Selecting among crystals of space group I-4 by minimum direct gap

To find which of 15 crystals of space group I-4 reaches a minimum direct gap of 3.45 eV within 0.10 eV, the candidates are calculated one after another with Quantum ESPRESSO at the PBEsol level.

The table below lists the mean nearest-neighbour distance of each candidate, taken from earlier calculations.

```
candidate   mean nearest-neighbour distance (Å)
Al2CuAuSe4                                2.422
ZnIn2S4                                   2.374
AlGaAu2S4                                 2.324
BeTeO4                                    1.660
Mg2SiSnN4                                 1.885
SiSnPb2P4                                 2.444
CaAl2Se4                                  2.470
BeMoO4                                    1.639
Mg2SiSnP4                                 2.356
ZrHfTiGeO8                                1.867
ZnAgAsO4                                  1.846
Si9Ge                                     2.356
SrCaTiPbO6                                2.077
ZnGa2Te4                                  2.635
MgZrHfPbO6                                2.145
```

Among crystals of space group I-4, earlier results indicate that a larger mean nearest-neighbour distance mostly goes together with a smaller minimum direct gap, which served as a guide in selecting the next candidate. CaAl2Se4 is taken as the first candidate and yields 2.90 eV. As the result falls short of the target, the search turns to a crystal with a smaller mean nearest-neighbour distance, namely Mg2SiSnP4 (2.356 Å), and obtains 1.58 eV. With Mg2SiSnP4 the search moves away from the target, which indicates that the mean nearest-neighbour distance alone does not decide the outcome. Since the target is undershot, the next candidate is ZrHfTiGeO8, whose mean nearest-neighbour distance is smaller at 1.867 Å, and it returns 3.48 eV. This value matches the target of 3.45 eV within the tolerance, so this crystal is the one sought.